## The effective electron mass of crystals of space group P3: looking for a target value

The question in this section is which of 11 crystals of space group P3 has an effective electron mass of 0.48 mₑ, to within 0.04 mₑ. The effective electron mass was calculated one candidate at a time with r2SCAN in VASP 6.6.1.

The band gap of each candidate is already known from earlier calculations and is listed in the table below.

| candidate | band gap (eV) |
|---|---|
| GaIn4BN6 | 0.61 |
| SiSn3O8 | 2.98 |
| ZrSi2GeO8 | 5.27 |
| Si2GeSnS8 | 1.25 |
| TiSi2GeO8 | 4.82 |
| Sc3Al3GaIn4BN12 | 1.67 |
| Si3GeO8 | 5.45 |
| La6Ag2SiGeS14 | 2.28 |
| AlGaIn4N6 | 0.80 |
| HfSi2GeO8 | 5.22 |
| Zn6Te4SeS | 1.26 |

For crystals of space group P3, earlier results suggest that a larger band gap usually goes with a larger effective electron mass. This trend helped to decide which candidate to try next. The calculation for Zn6Te4SeS, the first candidate, gives 0.15 mₑ. As this is too low, a crystal with a larger band gap was needed, and Sc3Al3GaIn4BN12, at 1.67 eV, gives 0.22 mₑ. The last two results give a linear estimate of about 3.19 eV for the band gap. Among those left, SiSn3O8 comes nearest at 2.98 eV, and its result is 0.50 mₑ. As this falls within the tolerance, this crystal is the one sought, and no further crystals were examined.